Here we look for the share of Se replaced by S at which the density of TaCu3Se4 (P-43m) equals 6.2 g/cm³, within 0.1 g/cm³, based on PBEsol calculations in the unnamed code. Runs are available only at the following settings: 0, 25, 50, 75 and 100 %.

At 100 %, the starting point, the result is 5.2 g/cm³. Since the first value, taken at one end of the available settings, was too low, the remaining candidates all lie on a single side. Next comes 75 %, and it gives 5.5 g/cm³.

From a straight line through the two latest results, the target should be reached at roughly 17 %. At 25 %, the nearest setting available, the result is 6.2 g/cm³. This is close enough to 6.2 g/cm³, so no further runs are needed.